Using MACE-MPA-0 in MACE, candidates from 11 films that contain tantalum are calculated one after another until one has a surface energy of 0.69 J/m², within 0.08 J/m².

For each candidate, the mean nearest-neighbour distance from earlier calculations is as follows.

<table>
<tr><th>candidate</th><th>crystal structure</th><th>film</th><th>mean nearest-neighbour distance (Å)</th></tr>
<tr><td>TiTaC2(11-20)</td><td>R-3m</td><td>4.6 Å</td><td>2.121</td></tr>
<tr><td>TaNbO5(010)</td><td>P2_1/m</td><td>7.7 Å</td><td>1.880</td></tr>
<tr><td>Ta3Mo2(010)</td><td>Fmmm</td><td>6.9 Å</td><td>2.756</td></tr>
<tr><td>TaMoC2(11-20)</td><td>P-6m2</td><td>5.9 Å</td><td>2.095</td></tr>
<tr><td>TaCu(11-20)</td><td>R-3m</td><td>9.7 Å</td><td>2.655</td></tr>
<tr><td>Hf2Ta3C5(110)</td><td>I4/mmm</td><td>9.1 Å</td><td>2.188</td></tr>
<tr><td>ScTaFe(110)</td><td>Fmmm</td><td>4.5 Å</td><td>2.370</td></tr>
<tr><td>TaNb3O8(010)</td><td>Cmmm</td><td>10.5 Å</td><td>1.980</td></tr>
<tr><td>Ta2V(001)</td><td>Fmmm</td><td>6.6 Å</td><td>2.614</td></tr>
<tr><td>TaWMo(11-20)</td><td>P3m1</td><td>4.5 Å</td><td>2.616</td></tr>
<tr><td>TaNbAsP(11-20)</td><td>P3m1</td><td>5.1 Å</td><td>2.550</td></tr>
</table>

Among films that contain tantalum, a larger mean nearest-neighbour distance has mostly gone with a higher surface energy in earlier results, and the choice follows this. The first candidate is TiTaC2(11-20). Its surface energy comes out at 3.23 J/m². Too high, so next is TaNbO5(010), with its smaller mean nearest-neighbour distance (1.880 Å). It comes out at 0.60 J/m². The last two results, on a straight line, call for a mean nearest-neighbour distance near 1.888 Å. TaNb3O8(010) comes closest with 1.980 Å and gives 0.95 J/m². No match found. The expected mean nearest-neighbour distance runs from 1.880 Å to 1.980 Å, based on the results so far and the search rule. No untried candidate lies in this interval. The nearest result was that of TaNbO5(010), at 0.60 J/m².